Target: band gap of RbLiTa2O6 (Pmm2) equal to 2.357 eV, tolerance 0.009 eV. Variable: strain along [100] under uniaxial stress. Method: optB88-vdW. Program: CP2K 2026.2. Runs are available only at the following settings: -1, 0, +1 and +2 %.

At 0 %, the calculated value is 2.332 eV.
The value is too low, and the direction of change is not yet known. A second run at +1 % gives 2.290 eV.
A straight line through the two most recent results crosses the target at approximately -0.6 %. Calculated at -1 %: 2.376 eV.
Result of the search: no suitable setting. The target value 2.357 eV lies between the results for the neighbouring settings -1 % and 0 %. Of these, -1 % is closer, at 2.376 eV. Interpolating linearly between them places the target near -0.6 %.